Which strain along [001] under uniaxial stress gives BeSiN2 (I-42d) a minimum optical phonon frequency of 433.0 cm⁻¹, to within 0.5 cm⁻¹? Runs with PBE in VASP 6.6.1 settle the question. You can run the calculation only at -1.2, 0, +1.2 and +2.4 %.

The first run, at 0 %, gives 436.2 cm⁻¹. That is too high, and one run does not show which way to go, so the second run uses -1.2 %. It gives 439.2 cm⁻¹. Drawing a straight line through the last two results puts the target near +1.3 %. The run at +1.2 %, the nearest setting, gives 433.2 cm⁻¹. The value is within the tolerance, and the search ends after three runs.

For reference, the table below repeats each run from this section in the order in which it was performed.

| strain (%) | min. optical phonon at Γ (cm⁻¹) |
|---|---|
| 0 | 436.2 |
| -1.2 | 439.2 |
| 1.2 | 433.2 |